Target: a lattice parameter c of 6.72 Å for CaAg2S2 (P-3m1), within 0.03 Å. The setting to vary is the pressure. All runs use PET-MAD-S 1.6 in UPET. The search is limited to 0, 5, 10 and 20 GPa. Runs cannot be made at any other setting.

The opening run uses 0 GPa. It yields 6.90 Å. The value so far is too high. It is known that pressure usually shortens the lattice parameters. The next setting is therefore 10 GPa. It gives 6.55 Å.

A linear estimate from the last two runs points to about 5.1 GPa. The closest setting that can be used is 5 GPa. The result there is 6.70 Å. This is within the tolerance. The search ends.